Finding the thickness of a film with (100) faces that gives Mg3Zn2O5 (C2/m) a set mean nearest-neighbour distance

The task was to find the thickness of a film with (100) faces that brought the mean nearest-neighbour distance of Mg3Zn2O5 (C2/m) to 1.92 Å, within 0.01 Å. Calculations were done with rigid-ion Morse in LAMMPS. Runs were possible only at 4.3, 8.7, 13 and 17.3 Å.

The search began at 8.7 Å, with a result of 1.98 Å.

The result exceeded the target. To find the direction, a second run followed at 4.3 Å, which gave 1.92 Å. That met the target. The final setting was 4.3 Å, giving 1.92 Å, after two runs.